The question is which biaxial strain in the (001) plane gives GeO2 (rutile) an elastic constant C44 of 153.2 GPa, to within 2.0 GPa, and it is answered by PBEsol calculations in Quantum ESPRESSO. Here the available settings are -1.5, 0, +1.5 and +3 %, and results exist for no others.

At +3 %, the first run gives a value of 122.6 GPa. We started at one end of the available settings, and the value there is too low. Only the settings on the opposite side can help, so the next run uses +1.5 % and yields 132.3 GPa.

Taking the last two runs as points on a straight line puts the target at roughly -1.7 %. Running at -1.5 %, as near to that as the settings allow, gives 153.1 GPa. Since this lies within the tolerance of the target value, we stop here, having made three runs in total.